A search through crystals of four elements for a given effective hole mass

The task is to pick out, among 10 crystals of four elements, one with an effective hole mass of 0.85 mₑ, within 0.07 mₑ. Each candidate is calculated in turn with PBEsol in VASP. What earlier calculations tell us about the minimum direct gap of the candidates is summarised in this table.

| candidate | minimum direct gap (eV) |
|---|---|
| Mg2HgTe2S (P3m1) | 0.616 |
| Ti2SiGeO8 (I-4m2) | 2.805 |
| Zn3CdHg2S6 (Cm) | 0.713 |
| LaB2ClO4 (P-1) | 4.645 |
| Y3Al2InN6 (Cm) | 1.369 |
| Y2ScGaN4 (P-42m) | 0.510 |
| MgAgHBr2 (Pmmm) | 2.222 |
| Cs2TiAg2S4 (P4_2/mcm) | 1.837 |
| Sc2Al3InN6 (Cm) | 1.949 |
| YGaInN3 (Cm) | 1.797 |

Earlier results for crystals of four elements offer a useful guide: among them, a larger minimum direct gap mostly goes with a larger effective hole mass. That pattern shapes the choice of which candidate to try. The search starts with Mg2HgTe2S, which gives 0.19 mₑ. The result falls short, which calls for a crystal with a larger minimum direct gap. The choice falls on Cs2TiAg2S4, at 1.837 eV, and the calculation gives 0.58 mₑ. On a linear estimate from the last two results, the target lies at a minimum direct gap near 2.682 eV. Ti2SiGeO8, with 2.805 eV, is the closest of the remaining crystals and gives 2.00 mₑ. Drawing a straight line through the two latest results suggests a minimum direct gap of roughly 2.021 eV. The nearest remaining candidate is Sc2Al3InN6, at 1.949 eV, which yields 0.88 mₑ. At 0.88 mₑ, Sc2Al3InN6 hits the target, and it took four runs to find it.